The biaxial strain in the (0001) plane at which GaN (wurtzite) has a density of 6.232 g/cm³ (tolerance 0.009 g/cm³) is determined from a series of Tersoff calculations with LAMMPS. Calculations are available only at -2.25, -1.5, -0.75 and 0 %.

Starting at 0 %, the value obtained is 6.109 g/cm³. The result is too low. The next setting, -0.75 %, was taken on the side indicated by the fact that stretching a crystal usually lowers its density. It gave 6.171 g/cm³. A straight line through the last two results puts the target near -1.49 %. At -1.5 %, the nearest setting available, the value is 6.234 g/cm³. At -1.5 %, with 6.234 g/cm³, the target of 6.232 g/cm³ is met after three runs.